This section searches 10 crystals of three elements for a band gap of 0.441 eV ± 0.080 eV. Calculations use PBEsol in GPAW 26.7.0, one candidate at a time. Crystal structures were relaxed with PBE before these calculations.

The candidates and their known mean atomic mass:

```
candidate          mean atomic mass (u)
SrRuO3 (Cmcm)                        47
TlBiTe2 (R-3m)                      167
GaIn2N3 (Cmc2_1)                     57
Sc3InN4 (P-43m)                      38
Ga2InN3 (Imm2)                       49
LaLuSn6 (P4/mmm)                    128
Cd2SeS (R3m)                         84
CeNiSi2 (Cmcm)                       64
AlGaO3 (R3c)                         29
MnGaPt (P6_3/mmc)                   107
```

Among crystals of three elements, a higher mean atomic mass has mostly gone with a smaller band gap in earlier results, and the search uses this. TlBiTe2 is calculated first. Result: 0.325 eV. This is too low, so a crystal with a lower mean atomic mass is next: LaLuSn6, with 128 u. It gives 0.000 eV. The result for LaLuSn6 moved away from the target, contrary to the rule of thumb. Mean atomic mass is therefore not the only factor. Since the value is below the target, MnGaPt is chosen for its lower mean atomic mass (107 u). Result: 0.000 eV. Too low. Next candidate with a lower mean atomic mass: Cd2SeS (84 u), result 0.485 eV. The crystal sought has been found, after four runs.